The following question is considered: which of 11 crystals that contain tin has a density of states near the Fermi level of 0.451 states/eV per atom, within 0.020 states/eV per atom? The density of states near the Fermi level is obtained with PBEsol in GPAW 26.7.0, one candidate after another.

Earlier calculations provide the volume per atom for every candidate. These values are collected in the following table.

| candidate | structure | volume per atom (Å³) |
|---|---|---|
| Au3Pd3Sn2 | Amm2 | 17.1 |
| MgZnSn | half-Heusler | 21.3 |
| ZrSiSnC | Pmm2 | 18.1 |
| Zr3GaMo3Sn | R3 | 17.9 |
| InSn | NiAs type | 28.0 |
| InSn | P3m1 | 25.9 |
| ZnSnTe3 | R3m | 27.1 |
| Cd2Sn2Te3S | Pmmm | 26.9 |
| Si2Ge2SnC | P3m1 | 19.5 |
| TiSnH6 | Fm-3m | 13.1 |
| GeSnPb2 | Pmm2 | 34.4 |

Earlier results for crystals that contain tin show that those with a larger volume per atom mostly have a lower density of states near the Fermi level. This is used to guide the choice of candidates. A value of 0.489 states/eV per atom results for InSn (P3m1), the first candidate. A crystal with a larger volume per atom is needed because the last value is too high. The choice falls on ZnSnTe3 (volume per atom 27.1 Å³), which gives 0.439 states/eV per atom. With this, the crystal that was sought has been found.